For InP (zinc blende), the question was at which biaxial strain in the (110) plane its volume per atom would equal 24.695 Å³, to within 0.060 Å³. Runs with Vashishta in LAMMPS were made to answer it. Runs were possible at -2, -1, 0, +1 and +2 % and at no intermediate or further settings.

The search began at 0 %, which gave 25.262 Å³.

The value so far was too high. Since stretching a crystal usually gives it more volume, the next run used -2 %, which gave 24.717 Å³. This was within the tolerance, and the search ended there.